# Matching a wanted effective hole mass within a set of crystals of space group P3m1

This search looks among 11 crystals of space group P3m1 for one with an effective hole mass of 0.44 mₑ, within 0.04 mₑ. Candidates are calculated one by one with LDA in GPAW. The minimum direct gap of every candidate is known from earlier calculations. We list them below.

| candidate | minimum direct gap (eV) |
|---|---|
| LaLuO3 | 4.3 |
| GaBN2 | 3.2 |
| YAlO3 | 3.3 |
| HfPI | 1.9 |
| Cd8SeS7 | 0.6 |
| Zn5HgTe6 | 0.5 |
| MgZn2SeS2 | 1.8 |
| MgPbSe2 | 1.3 |
| ZnBeS2 | 3.2 |
| AlGaSbAs | 0.3 |
| Si5SnC6 | 2.4 |

For crystals of space group P3m1, earlier results link the minimum direct gap and the effective hole mass. A larger minimum direct gap mostly means a larger effective hole mass. The choice of candidates follows this rule.

HfPI is the first candidate. It gives 0.74 mₑ. The value exceeds the target. Cd8SeS7, whose minimum direct gap is smaller at 0.6 eV, is calculated next. It gives 0.33 mₑ. This is too low, so the next candidate has a larger minimum direct gap: MgPbSe2, with 1.3 eV. It gives 0.51 mₑ. The search is complete, and it found nothing. Following the search rule, the wanted crystal should have a minimum direct gap from 0.6 eV to 1.3 eV. Not one of the untried candidates lies in this span. Over three runs, the closest value was 0.51 mₑ, for MgPbSe2.